Calculations with PBE in the unnamed plane-wave code were run on one candidate at a time to find which of 13 crystals that contain fluorine had a refractive index of 1.56, within 0.01.

The following values of band gap, one per candidate, came from earlier calculations.

```
candidate  structure  band gap (eV)
NaF        rock salt            6.1
TlAuSnF6        P3m1            1.7
RbF        rock salt            5.5
BaF2        fluorite            6.7
GeSn3F8           C2            3.4
AlF3            R-3c            7.6
Tl2SnF6        P-3m1            4.4
CdF2            Pnma            2.8
Li2TiF6     P4_2/mnm            4.5
ZnF2        P4_2/mnm            3.5
SrF2        fluorite            6.8
GaTlF4         I-4m2            4.3
Ge3SnF8           C2            3.8
```

For crystals that contain fluorine, earlier results indicated that refractive index mostly fell as band gap rose, with a larger band gap giving a lower refractive index. Candidates were chosen accordingly.

The first calculation, for RbF, gave 1.44.

To bring the value up toward the target, Ge3SnF8 was taken next for its smaller band gap of 3.8 eV. The result was 1.70.

The last two results, joined by a straight line, suggested a band gap of about 4.7 eV. The next run was therefore for Li2TiF6, at 4.5 eV, and gave 1.56.

This crystal met the tolerance, and the search ended with it. In total, three runs were made.